# The biaxial strain in the (0001) plane that gives In2PI (P3m1) a chosen mean nearest-neighbour distance

The task is to find a biaxial strain in the (0001) plane for In2PI (P3m1). At that biaxial strain in the (0001) plane, the mean nearest-neighbour distance should be 2.8726 Å, within 0.0020 Å. Calculations with PBE+D3(BJ) in VASP 6.6.1 answer this. The settings at which a calculation may be performed are restricted to -0.8, 0, +0.8 and +1.6 %.

The first run is at +1.6 %. It gives 2.8758 Å. So far the result was too high. It is known that stretching a crystal usually moves its atoms apart. That pointed to +0.8 % as the next setting. The run gave 2.8679 Å. The available settings cannot reach 2.8726 Å. The target lies between the results of the neighbours +0.8 % and +1.6 %. Each result is outside the tolerance. The nearer one belongs to +1.6 %: 2.8758 Å. On a straight line, the target would be reached at about +1.28 %.